### Exercise: screening crystals that contain selenium by effective electron mass

Calculations with PBEsol+D3(BJ) in Quantum ESPRESSO, one candidate at a time, are used to find which of 8 crystals that contain selenium has an effective electron mass of 0.137 mₑ, within 0.006 mₑ. Before these calculations, the structures were relaxed with a different method, PBEsol. Before the search, we gather the band gap of each candidate from earlier calculations into a table.

| candidate | band gap (eV) |
|---|---|
| Mg6TeSeS4 (P3m1) | 1.111 |
| CdSe (zinc blende) | 0.445 |
| BeCd3Se2S2 (Cmm2) | 1.233 |
| MgCd3Se2S2 (Cmm2) | 1.152 |
| Mg8SeS7 (P3m1) | 2.653 |
| Mg4Te2SeS (Cm) | 1.795 |
| ZnCd3Se2S2 (Cmm2) | 0.792 |
| Mg3Te2Se (Imm2) | 2.050 |

Earlier calculations on crystals that contain selenium show that the effective electron mass mostly increases with the band gap. This rule, which we apply only to crystals that contain selenium, guides the choice. The first candidate is ZnCd3Se2S2, and its effective electron mass comes out as 0.087 mₑ. We are below the target, so we move to BeCd3Se2S2, with a larger band gap of 1.233 eV. Its result is 0.137 mₑ. The result fits the target of 0.137 mₑ, so this is the crystal we wanted. In all, the search took two runs.